At which pressure does the lattice parameter a of ZnSnTe2 (R-3m) reach 4.108 Å, within 0.005 Å? We answer this with calculations using PBEsol in VASP 6.6.1. One practical point before we go on: calculations can be done only at 0, 1, 2, 3 and 4 GPa.

For a start, we try 0 GPa, which gives 4.203 Å. So far the value is too high. Here some physics helps: pressure usually shortens the lattice parameters. Following that, we try 2 GPa and get 4.149 Å. Since the last step helped but fell short, the next run goes further, to 3 GPa. It gives 4.127 Å. If we draw a straight line through the last two results, it hits the target at about 3.9 GPa. We run the nearest available setting, 4 GPa, and get 4.105 Å. That is close enough to the target of 4.108 Å, so the search stops here after four runs.